Screening of crystals of space group R-3 that contain oxygen for a specified density

Among 11 crystals of space group R-3 that contain oxygen, the crystal with a density of 7.277 g/cm³, within 0.200 g/cm³, was searched for by calculating candidates individually with SevenNet-l3i5 in SevenNet 0.13.0.

The mean atomic mass, which is already known for every candidate, is listed below.

```
candidate      mean atomic mass (u)
HfZnO3                        58.37
Na2Pb6BiSbO12                 82.36
La2HfPbO6                     75.95
HfMnO3                        56.29
MgGeO3                        28.99
AlRuBi2O6                     64.20
Lu3GaO6                       69.06
La2HgSnO6                     69.31
Li2NbSbO6                     32.45
La2MgSiO6                     42.62
Ti2SnPbO6                     51.76
```

Among crystals of space group R-3 that contain oxygen, earlier results show that a higher mean atomic mass generally goes with a higher density. This trend guided the choice of candidates.

The initial candidate was Na2Pb6BiSbO12, whose density came out at 8.424 g/cm³. To lower the value, a candidate with a lower mean atomic mass was selected. La2HgSnO6, with 69.31 u, gave 7.310 g/cm³. The target is met by La2HgSnO6, with a value of 7.310 g/cm³, after two runs.